Which biaxial strain in the (001) plane gives Ti3CoRuMo (P4mm) a density of 7.551 g/cm³, within 0.010 g/cm³? Runs with MACE-MPA-0 in MACE settle it. The search is limited to -1, -0.5, 0, +0.5 and +1 %, as runs at other settings are not possible.

Starting at 0 % gives 7.601 g/cm³.

+0.5 % comes next, because stretching a crystal usually lowers its density and the value so far is too high. It gives 7.552 g/cm³.

This is within the tolerance of the target, so the search ends.